## Matching a required volume per atom within a set of crystals that contain sodium

Calculations with r2SCAN in VASP are used to find, among 13 crystals that contain sodium, one whose volume per atom equals 27.38 Å³ within 1.00 Å³. One candidate is calculated at a time.

The following table gives the known mean atomic mass for all candidates.

```
candidate                  mean atomic mass (u)
Na2S (antifluorite)                        26.0
Na3TeH (Pm-3m)                             39.5
KNaF2 (R-3m)                               25.0
NaHg2 (P6/mmm)                            141.4
NaCl (NiAs type)                           29.2
NaMgF3 (cubic perovskite)                  20.9
Na2ICl (R-3m)                              52.1
NaCu (CsCl type)                           43.3
Na3SF (Pm-3m)                              24.0
NaSrI3 (cubic perovskite)                  98.3
NaF (CsCl type)                            21.0
NaI (P6_3/mmc)                             74.9
NaSnF3 (cubic perovskite)                  39.7
```

In earlier results for crystals that contain sodium, the volume per atom was mostly larger when the mean atomic mass was higher. This tendency is used to select among the candidates. Na3TeH is taken first. Its volume per atom comes out as 20.86 Å³. This result is too low. A crystal with a higher mean atomic mass is therefore next. This is Na2ICl, with a mean atomic mass of 52.1 u. It gives 27.71 Å³. The result is close enough to 27.38 Å³, so this is the crystal that was looked for. The search took two runs.